The goal is a density of 8.954 g/cm³ for ZrRuPb2O6 (Fm-3m), with a tolerance of 0.020 g/cm³. We vary the pressure and calculate each case with PBEsol in Quantum ESPRESSO. The available settings are limited to 0, 2, 4 and 8 GPa. Other settings cannot be computed.

Our first run is at 4 GPa. It yields 9.129 g/cm³. Here the result is too high. Since pressure raises the density, we can tell where to look rather than guess. The next run uses 2 GPa, and it yields 9.038 g/cm³. Following the straight line through the last two runs leads to about 0.2 GPa. So the next run is at 0 GPa, which yields 8.945 g/cm³. The run at 0 GPa gives 8.945 g/cm³, which is close enough to 8.954 g/cm³. The search ends after three runs.